Which of 14 films with (10-10) faces has an ionisation energy of 5.34 eV, within 0.20 eV? To answer this, the ionisation energy of one candidate after another is calculated with r2SCAN in VASP. All crystals were first relaxed with PBEsol, and the calculations were then performed on the relaxed structures. The table below gives the band gap of each candidate, taken from earlier calculations.

| candidate | crystal structure | film | band gap (eV) |
|---|---|---|---|
| BeO(10-10) | wurtzite | 18.7 Å | 6.5 |
| BaCl2(10-10) | – | 14 Å, Cl at the surface | 5.2 |
| HgTe(10-10) | wurtzite | 16.0 Å | 0.4 |
| K2Sn2AsP(10-10) | – | 7 Å, P at the surface | 0.5 |
| Pb4SeS3(10-10) | R-3m | 3.6 Å | 1.0 |
| SnC(10-10) | wurtzite | 15.4 Å, H-capped | 1.8 |
| CsRbCl2(10-10) | P-3m1 | 16.0 Å | 5.3 |
| MgTe(10-10) | wurtzite | 11.9 Å | 3.1 |
| GaIn3N4(10-10) | – | 12 Å, Ga at the surface | 0.5 |
| In3Sb2P(10-10) | – | 12 Å, P at the surface | 0.7 |
| ScAl2N3(10-10) | – | 8 Å, Sc at the surface | 2.0 |
| KSnAs(10-10) | – | 7 Å, As at the surface | 0.5 |
| InP(10-10) | wurtzite | 3.6 Å | 2.1 |
| SnO2(10-10) | P3_121 | 10.6 Å | 1.7 |

Among films with (10-10) faces, a larger band gap has mostly gone together with a higher ionisation energy in earlier results, and the search uses this as a guide.

For BeO(10-10), the first candidate, the result is 7.43 eV. Since the last result is too high, MgTe(10-10) is chosen next for its smaller band gap of 3.1 eV. The calculation gives 6.14 eV. A straight line through the last two results puts the target at a band gap of about 1.0 eV. Of the crystals left, Pb4SeS3(10-10) comes nearest (1.0 eV), and it gives 4.58 eV. Joining the last two results with a straight line points to a band gap of about 2.0 eV. Among those still untried, ScAl2N3(10-10) (2.0 eV) is nearest, and its result is 3.71 eV. Against the rule of thumb, ScAl2N3(10-10) gave a value further from the target. The band gap alone does not decide the outcome, and the search goes on. As the result falls short of the target, we turn to a crystal with a larger band gap, namely InP(10-10) (2.1 eV), which yields 5.45 eV. The result falls within the tolerance, so this crystal is the one sought, found after five runs.